## Search over thickness of a film with (10-10) faces for a wanted band gap of CdTe (wurtzite)

Calculations with PBEsol+D3(BJ) in VASP determine the thickness of a film with (10-10) faces that brings the band gap of CdTe (wurtzite) to 1.33 eV within 0.03 eV. Before these calculations, all structures were relaxed with PBE. Calculations can be run at 4, 8.1, 12.1 and 16.2 Å and at no other settings.

Starting at 4 Å, the result is 1.67 eV. 12.1 Å is tried next, as the first run, made at the outermost setting, came out too high and left settings on one side only. Result: 1.13 eV. The target lies between the results at 4 Å and 12.1 Å, so next 8.1 Å: 1.32 eV. The search is complete after three runs, as this result lies within tolerance.